This section determines the strain along [010] under uniaxial stress for which the minimum direct gap of Zn5Cd3Se3S5 (Cm) is 1.05 eV within 0.01 eV. All runs use PBE in CP2K. Runs are available at -0.8, 0, +0.8 and +1.6 % and at no intermediate or further settings.

The first run, at +0.8 %, gives 1.10 eV. Because the value is too high and one point does not give the direction, the next run is at -0.8 %. The result is 1.04 eV.

The result is within the tolerance, which ends the search. In total, two runs were needed. An interpolation between the runs gives about -0.533 % for exactly 1.05 eV.